The aim here is to find the biaxial strain in the (001) plane at which SiGe (Cm) has a mean nearest-neighbour distance of 2.397 Å, within 0.002 Å. The mean nearest-neighbour distance was calculated with Tersoff in LAMMPS. The setting can take only the values 0, +1.2, +2.4 and +3.6 %, and no other values were available for the calculations.

At 0 %, the first calculation yields 2.385 Å. Our value is too low. We know that stretching a crystal usually moves its atoms apart, so the next setting to try is +2.4 %, and it yields 2.407 Å. Fitting a straight line to the last two points gives an estimate of about +1.3 %. The next run is at the nearest available setting, +1.2 %, and gives 2.397 Å. This value is close enough to the target of 2.397 Å, and no further runs are needed.

The table below lists all runs described above, in the order in which they were carried out.

```
strain (%),mean nearest-neighbour distance (Å)
0,2.385
2.4,2.407
1.2,2.397
```